The task is to identify which of 12 crystals of three elements has a band gap of 2.003 eV, within 0.200 eV. The band gap is calculated with mBJ in VASP, one candidate at a time. The geometries were taken from an earlier relaxation with PBE. As a basis for the selection, the table lists the previously known mean atomic mass of each candidate.

<table>
<tr><th>candidate</th><th>structure</th><th>mean atomic mass (u)</th></tr>
<tr><td>CsPbF3</td><td>cubic perovskite</td><td>79.42</td></tr>
<tr><td>GaIn3N4</td><td>P-43m</td><td>58.78</td></tr>
<tr><td>SnSiO4</td><td>P2</td><td>35.13</td></tr>
<tr><td>ScGaN2</td><td>C2/m</td><td>35.67</td></tr>
<tr><td>ScAlO3</td><td>R3</td><td>23.99</td></tr>
<tr><td>TiGeO3</td><td>Amm2</td><td>33.70</td></tr>
<tr><td>Al3InP4</td><td>R3m</td><td>39.96</td></tr>
<tr><td>Ga2AsP</td><td>P2/m</td><td>61.34</td></tr>
<tr><td>Na3CuO2</td><td>R-3c</td><td>27.42</td></tr>
<tr><td>RbMgF3</td><td>cubic perovskite</td><td>33.35</td></tr>
<tr><td>MgZn3O4</td><td>Pm</td><td>35.56</td></tr>
<tr><td>LuGaO3</td><td>P6_3/mmc</td><td>58.54</td></tr>
</table>

Earlier results for crystals of three elements show that those with a higher mean atomic mass mostly have a smaller band gap. This guides the choice of candidates.

The first calculation, for TiGeO3, gives 2.255 eV.

The value is above the target. A higher mean atomic mass is therefore sought, and MgZn3O4 (35.56 u) is calculated next, giving 3.043 eV.

Against the expected tendency, MgZn3O4 gives a value further from the target. This shows that the mean atomic mass alone does not determine the outcome, and the search proceeds. As the result exceeds the target, the next candidate should have a higher mean atomic mass. Al3InP4, at 39.96 u, is chosen and yields 1.930 eV.

This crystal therefore meets the target of 2.003 eV, and the search concludes after three runs.